The aim here is to find the biaxial strain in the (0001) plane at which Al2GaIn9Te3Se9 (P31m) has a mean nearest-neighbour distance of 2.671 Å, to within 0.001 Å. The runs were done with PBE+D3(BJ) in the unnamed plane-wave code. Bear in mind that we can only look at -1, 0, +1 and +2 %, since those are the settings for which runs can be done here.

The search begins at 0 %, which gives 2.655 Å.

The value so far is too low. Since stretching a crystal usually moves its atoms apart, the next setting to try is +1 %, which gives 2.663 Å.

A straight-line estimate through the last two runs lands at about +2.0 %. Since +2 % is the nearest available setting, that was run next, giving 2.671 Å.

That is close enough to the target of 2.671 Å, and the search ends.